Finding the share of Zn replaced by Cd that gives MgZn2O3 (Cm) the wanted band gap

We seek the share of Zn replaced by Cd at which MgZn2O3 (Cm) attains a band gap of 0.771 eV to within 0.050 eV, determining it through PBEsol calculations in VASP 6.6.1. Because runs can be performed only at 0, 25, 50, 75 and 100 %, the discussion that follows is confined to these settings.

The search begins at 0 %, where the result is 1.378 eV. A value that is too high at the very end of the range leaves only the settings on one side to be tried, and the search accordingly moved to 50 %, where the result was 0.775 eV. Since this meets the target of 0.771 eV within the tolerance, the search ended here, having required two runs in all.